Using PBE+D3(BJ) in VASP, we search for the strain along [0001] under uniaxial stress at which the density of Sn4SeS7 (P3m1) lies within 0.01 g/cm³ of 4.58 g/cm³. Runs are available only at 0, +1.5, +3 and +4.5 %, and no intermediate settings may be used.

Our first run is made at 0 %, and it gives 4.69 g/cm³. So far the value is too high. Since stretching a crystal usually lowers its density, the next setting should lie on the side that corrects this, and we therefore try +3 %, which gives 4.58 g/cm³. This falls within the tolerance, and with it the search ends after two runs in all.